At what strain along [111] under uniaxial stress does the density of Cu (fcc) reach 8.936 g/cm³ within 0.009 g/cm³? Runs with PW91 in SIESTA 5.4.2 settle this. Calculations are available only at 0, +1, +2 and +3 %, so the answer must be chosen from these settings.

The first run, at 0 %, gives 9.004 g/cm³.

The value so far is too high. Since stretching a crystal usually lowers its density, the next run uses +1 %, which gives 8.936 g/cm³. The target of 8.936 g/cm³ is thereby reached within the tolerance, after two runs in total.